A search over the biaxial strain in the (010) plane for a given density of IrRu3O8 (Cmmm)

We wanted to find the biaxial strain in the (010) plane at which the density of IrRu3O8 (Cmmm) came to 8.17 g/cm³, within 0.02 g/cm³, and answered this with LAK calculations in VASP. Only -2, -1, 0, +1 and +2 % were open to calculation, so the answer had to be chosen from among these values.

Starting at 0 %, we found 7.92 g/cm³. At this stage the value was too low. It is known that stretching a crystal usually lowers its density. The search therefore continued with -1 %, and the result was 8.04 g/cm³.

According to a straight line through the two latest points, the target lay near -2.1 %. A run at -2 %, as close to this as possible, gave 8.17 g/cm³. The result was close enough to 8.17 g/cm³, within the tolerance, and the search stopped here.